To find the biaxial strain in the (0001) plane that gives Mn6PtIr (P-6m2) a density of 12.326 g/cm³ within 0.010 g/cm³, I ran PBE calculations in the unnamed code. We can only run the calculations at 0, +0.5, +1 and +1.5 %.

Starting at +0.5 % gives 12.506 g/cm³. The value so far is too high. Since stretching a crystal usually lowers its density, the next run was +1 %, which gave 12.415 g/cm³. A straight line through the last two runs reaches the target at about +1.49 %. The nearest available setting is +1.5 %, which gives 12.330 g/cm³. That is close enough to 12.326 g/cm³, so no further runs are needed.